To determine the pressure that gives GeSnO4 (P321) a lattice parameter a of 5.277 Å (within 0.007 Å), I performed calculations with PET-OMAD-S in UPET 0.3.1. The available data are limited to the settings 0, 0.5, 1 and 2 GPa.

The run at 0 GPa, with which I began, gives 5.351 Å.

The search has so far produced a value that is too high. As pressure usually shortens the lattice parameters, the setting to try next is 1 GPa. Its result is 5.276 Å.

This meets the target of 5.277 Å within the tolerance, which concludes the search.